At which biaxial strain in the (001) plane does the volume per atom of TiNbSi4 (C2/m) reach 14.6 Å³, within 0.1 Å³? We answer this with PET-OMat-S calculations in UPET 0.3.1. Calculations can be done at -0.75, 0, +0.75 and +1.5 % only.

At 0 %, the first run gives 14.8 Å³. The value so far is too high. Since stretching a crystal usually gives it more volume, the next setting is −0.75 %. It gives 14.6 Å³. The result meets the target of 14.6 Å³ within the tolerance. The search ends after two runs.